Using MACE 0.3.16 and MACE-MPA-0, a series of runs was performed on Zn4PbSe5 (I4/mmm) to locate the pressure at which its mean nearest-neighbour distance equals 2.615 Å within 0.003 Å. Only the following settings can be computed: 0, 2, 4 and 6 GPa.

A first calculation at 0 GPa gives a value of 2.621 Å. The result up to this point is too high. Given that pressure usually brings the atoms closer together, the setting 4 GPa is taken next, and it gives 2.592 Å. The next setting, 2 GPa, lies between 0 GPa and 4 GPa, whose results straddle the target. It gives 2.606 Å. The target of 2.615 Å lies between the results for 0 GPa and 2 GPa, which are neighbouring settings, but neither result falls within the tolerance. The closer of the two is 0 GPa, with 2.621 Å. Linear interpolation between the two results places the target at about 0.8 GPa.